Here we search for the biaxial strain in the (0001) plane that gives MgZn2S3 (P3m1) a volume per atom of 20.2 Å³, within 0.1 Å³, using LDA in VASP 6.6.1. Only the settings 0, +1, +2 and +3 % are available for runs.

A first run at 0 % gives 19.7 Å³. The current value is too low. Since stretching a crystal usually gives it more volume, we choose +2 %, and the result is 20.2 Å³. The result is within the tolerance, so no more runs are needed. The search took two runs.